### Matching a set surface energy within a group of films that contain cadmium

A surface energy of 0.531 J/m², within 0.007 J/m², is sought among 9 films that contain cadmium. Candidates are calculated one after another with PBE+D3(BJ) in SIESTA.

For each candidate, the mean nearest-neighbour distance was calculated earlier. These values appear below.

```json
[
  {"candidate": "HgCdTe2(11-20)", "crystal structure": "R3m", "film": "4.6 Å", "mean nearest-neighbour distance (Å)": 2.7889},
  {"candidate": "CdS(10-10)", "crystal structure": "wurtzite", "film": "10.7 Å", "mean nearest-neighbour distance (Å)": 2.5044},
  {"candidate": "ZnCdTe2(11-20)", "crystal structure": "R3m", "film": "9.0 Å", "mean nearest-neighbour distance (Å)": 2.6860},
  {"candidate": "CdSe(11-20)", "crystal structure": "wurtzite", "film": "6.4 Å", "mean nearest-neighbour distance (Å)": 2.6404},
  {"candidate": "MgCdSeS(11-20)", "crystal structure": "P3m1", "film": "12.5 Å", "mean nearest-neighbour distance (Å)": 2.4886},
  {"candidate": "CdHgS2(11-20)", "crystal structure": "P3m1", "film": "6.3 Å", "mean nearest-neighbour distance (Å)": 2.5234},
  {"candidate": "ZnCdO2(11-20)", "crystal structure": "R3m", "film": "8.4 Å", "mean nearest-neighbour distance (Å)": 2.0006},
  {"candidate": "CdZnS2(11-20)", "crystal structure": "R3m", "film": "8.0 Å", "mean nearest-neighbour distance (Å)": 2.3725},
  {"candidate": "Cd2SeS(11-20)", "crystal structure": "P3m1", "film": "8.6 Å", "mean nearest-neighbour distance (Å)": 2.5500}
]
```

The search was guided by earlier results for films that contain cadmium. In these, the surface energy is mostly lower where the mean nearest-neighbour distance is larger.

The first candidate is CdHgS2(11-20). Its surface energy is 0.483 J/m².

This falls short of the target. MgCdSeS(11-20) is chosen next, since its mean nearest-neighbour distance of 2.4886 Å is smaller. The result is 0.598 J/m².

The result is too high. The next crystal, CdS(10-10), has a larger mean nearest-neighbour distance of 2.5044 Å. It yields 0.532 J/m².

The crystal meets the condition. The search took three runs.